The question considered here is at which share of Se replaced by Te the lattice parameter a of ZnIn2Se4 (I-42m) reaches 6.1242 Å, to within 0.0200 Å. It is answered by calculations with PBE+D3(BJ) in SIESTA. The available settings are restricted to 0, 25, 50, 75 and 100 %, and no intermediate values can be computed.

At 50 %, the starting point, the result is 6.0541 Å. The value falls short of the target. One run alone does not indicate the direction of change, so a further run follows at 75 %, giving 6.1174 Å. It agrees with the target of 6.1242 Å within the tolerance, which concludes the search.